**Films with (100) faces: a search by ionisation energy**

Which of 8 films with (100) faces has an ionisation energy of 3.468 eV, within 0.090 eV? The ionisation energy is calculated for one candidate at a time, with PBEsol in VASP.

We already have the band gap of each candidate from earlier calculations. They are listed below.

```json
[
  {"candidate": "Ga2AsCl(100)", "crystal structure": "Pmn2_1", "film": "8.0 Å", "band gap (eV)": 1.21},
  {"candidate": "BaZnAsF(100)", "crystal structure": "P4/nmm", "film": "6.3 Å", "band gap (eV)": 0.61},
  {"candidate": "Pb2SeS(100)", "crystal structure": "P4/nmm", "film": "8.6 Å", "band gap (eV)": 1.02},
  {"candidate": "LaScO3(100)", "crystal structure": "Pnma", "film": "8.7 Å", "band gap (eV)": 3.59},
  {"candidate": "Sr2Zn2AsPF2(100)", "crystal structure": "–", "film": "8 Å, P at the surface", "band gap (eV)": 1.16},
  {"candidate": "Cd5Te4Se(100)", "crystal structure": "I-4m2", "film": "9.1 Å", "band gap (eV)": 1.31},
  {"candidate": "Sc2AlN3(100)", "crystal structure": "Cmc2_1", "film": "16.0 Å", "band gap (eV)": 0.89},
  {"candidate": "Cd2TeSe(100)", "crystal structure": "Pmn2_1", "film": "4.4 Å", "band gap (eV)": 2.21}
]
```

The rule for films with (100) faces is simple. A larger band gap mostly comes with a higher ionisation energy. So band gap guides the search. Start with Cd5Te4Se(100). The result is 5.322 eV. The result is above the target. We pick a crystal with a smaller band gap. This is BaZnAsF(100), at 0.61 eV. It gives 3.502 eV. This crystal matches the target. The search ends.